# A screen of crystals that contain carbon for a chosen density

Using UPET 0.3.1 with PET-OMat-S, we calculate the density of 11 crystals that contain carbon one at a time, until one reaches 9.26 g/cm³ within 0.20 g/cm³.

The table below lists the mean atomic mass of each candidate, which is already known.

| candidate | structure | mean atomic mass (u) |
|---|---|---|
| TaNbCrC3 | Imm2 | 60.31 |
| SiSnC2 | I-42d | 42.70 |
| TaNbWC3 | P-6 | 82.29 |
| TaNb2C3 | I4/mmm | 67.13 |
| AlMo4C3 | P6_3/mmc | 55.85 |
| Ta4NbVC4 | C2/m | 91.57 |
| Ga2CS | P6_3/mmc | 45.88 |
| HfNb3CN3 | Amm2 | 63.91 |
| TaNbPC | P-6m2 | 79.21 |
| Al2CO | Ima2 | 20.49 |
| Zr4HfC2N3 | R-3m | 60.94 |

Guiding the search is a trend seen earlier in crystals that contain carbon, whose members with a higher mean atomic mass mostly show a higher density. Starting from SiSnC2, the calculated density is 5.41 g/cm³. Too low. Moving to a higher mean atomic mass, we try TaNb2C3 (67.13 u) and get 9.81 g/cm³. A straight line through the last two results puts the target at a mean atomic mass of about 64.08 u. Of the candidates left, HfNb3CN3 comes nearest with 63.91 u, and it gives 9.31 g/cm³. This crystal is the one sought, so the search ends after three runs.